On the choice of biaxial strain in the (001) plane that gives AlCuAgPt (Pmmm) a desired density

The question here is at which biaxial strain in the (001) plane the density of AlCuAgPt (Pmmm) reaches 11.455 g/cm³, within 0.010 g/cm³, and calculations with PBEsol in VASP 6.6.1 are used to answer it. At our disposal are runs at the settings -1.6, -0.8, 0, +0.8 and +1.6 % and at no others, and it is within this set that the answer has to be found.

At 0 %, the starting point, the result is 11.518 g/cm³.

It is known that stretching a crystal usually lowers its density. With the current value too high, this fixes the side on which the search must continue, and the run with +0.8 % returned 11.450 g/cm³.

This lies within the tolerance, and the search ends here.